# Screening crystals of space group Imm2 that contain phosphorus for a target density of states near the Fermi level

Which of 10 crystals of space group Imm2 that contain phosphorus has a density of states near the Fermi level of 0.14 states/eV per atom, within 0.03 states/eV per atom, is determined by calculating the density of states near the Fermi level of one candidate at a time with PBE in GPAW.

The candidates and their known mean atomic mass are listed below.

```
candidate  mean atomic mass (u)
HfVAsP                     83.8
Ta2AsP                    116.9
VCrP2                      41.2
VMoP2                      52.2
TiVP2                      40.2
NbVAsP                     62.4
HfVP2                      72.8
TaNbP2                     84.0
TiNbP2                     50.7
HfMoP2                     84.1
```

The selection relies on a trend seen in earlier results for crystals of space group Imm2 that contain phosphorus: a higher mean atomic mass mostly accompanies a lower density of states near the Fermi level.

Starting with NbVAsP, the calculated density of states near the Fermi level is 0.33 states/eV per atom. This is above the target, so a crystal with a higher mean atomic mass is taken next: HfVP2, with a mean atomic mass of 72.8 u. It gives 0.74 states/eV per atom. Against the rule of thumb, HfVP2 lies further from the target than the previous candidate. The mean atomic mass is therefore not the only factor, and the search goes on. Since the value exceeds the target, the search moves to a higher mean atomic mass and takes HfMoP2 (84.1 u). Its result is 0.20 states/eV per atom. With the value too high, the next choice is Ta2AsP, whose mean atomic mass of 116.9 u is higher. The calculation gives 0.14 states/eV per atom. This meets the target within the tolerance, and the crystal sought is thus identified.